## Band gap among crystals that contain indium

Which of 10 crystals that contain indium has a band gap of 0.58 eV, within 0.05 eV? Candidates are calculated one by one with PBEsol in GPAW 26.7.0. These calculations start from structures relaxed with r2SCAN.

Mean atomic mass, already available, per candidate:

```
candidate             mean atomic mass (u)
In3Ge2BiTe8 (Pm)                     122.8
GaIn3P4 (Cm)                          67.3
InBO3 (R-3c)                          34.7
Al2GaInSb4 (P3m1)                     90.7
Be3InAs2P (P-6m2)                     46.1
Cs2InAuI6 (P4/mmm)                   133.9
Sc6AlGa2InN10 (Amm2)                  34.6
InAgSe2 (I4/mcm)                      95.2
Al4GaInAs2P4 (C2)                     47.2
Al2Ga3InAs6 (Cm)                      69.0
```

Guide for the selection: in earlier results for crystals that contain indium, mean atomic masses and band gaps mostly move in opposite directions.

1. Starting with Al2Ga3InAs6, the band gap comes out as 0.51 eV.
2. This lies below the target. A crystal with a lower mean atomic mass is tried next: GaIn3P4, at 67.3 u. The result is 0.57 eV.

This crystal meets the target within tolerance. The search stops here.